This search concerned the biaxial strain in the (100) plane needed for Sc2TeS2 (Immm) to reach a band gap of 2.028 eV, within 0.009 eV. The band gap was calculated with PBEsol0, using VASP. Before these calculations, the structures had been relaxed using r2SCAN. Runs could be performed only at 0, +1.5, +3 and +4.5 %.

At 0 %, the first run gave 2.203 eV.

At the outermost setting the value was too high. This left the settings on one side only, and of these +3 % was taken next. It gave 2.079 eV.

Drawing a straight line through the last two results placed the target near +4.2 %. The closest setting available was +4.5 %, and it gave 2.023 eV.

The result lay within the tolerance of the target, so the search for 2.028 eV was complete after three runs.